### Screening crystals of four elements for a given mean nearest-neighbour distance

Among 12 crystals of four elements, a crystal with a mean nearest-neighbour distance of 2.5062 Å is sought, with a tolerance of 0.0300 Å. Each candidate is calculated in turn, using PBEsol in VASP 6.6.1. The following table lists the mean atomic mass, which is known for every candidate.

| candidate | structure | mean atomic mass (u) |
|---|---|---|
| LaYAl2O6 | R-3 | 37.78 |
| FeCo5NiPt | Immm | 75.54 |
| Mg3ZnSO3 | Amm2 | 27.29 |
| TlGeI2Br | Cm | 122.14 |
| Ga4In3As5N2 | R3m | 73.28 |
| NaLaCd4P4 | P2/m | 73.54 |
| Na2LiBr2Cl | P3m1 | 41.36 |
| TaNb4C2N3 | P-6m2 | 61.86 |
| AlGaIn3As5 | R3m | 81.58 |
| Ba2PrSbO6 | Fm-3m | 63.33 |
| AlInB2O6 | R-3 | 25.94 |
| Cu6TeSeS4 | P3m1 | 59.67 |

Earlier results for crystals of four elements point to a relation between mean atomic mass and mean nearest-neighbour distance. A higher mean atomic mass mostly comes with a larger mean nearest-neighbour distance. The search is guided by this relation. The first candidate is TlGeI2Br. Its mean nearest-neighbour distance comes out as 2.7625 Å. Since the result lies above the target, a crystal with a lower mean atomic mass is taken next: FeCo5NiPt, at 75.54 u, which gives 2.4968 Å. This value is within the tolerance. The search thus ends after two runs with this crystal.